At which biaxial strain in the (0001) plane does the band gap of Ga3As2P (P3m1) reach 1.15 eV, within 0.02 eV? Calculations with r2SCAN in GPAW answer this. Structural relaxation had been done earlier, with PBE. Calculations can be run only at the settings -1.5, -0.75, 0, +0.75 and +1.5 %, so the answer has to be taken from among these values.

Starting at 0 %, the calculation gives 1.04 eV. The value is below the target, and a single run does not show which way to go. A second run at -0.75 % gives 1.11 eV. The last two results, joined by a straight line, reach the target at about -1.18 %. A run at -1.5 %, the nearest setting, gives 1.16 eV. The target, 1.15 eV, is reached within the tolerance, so the search ends.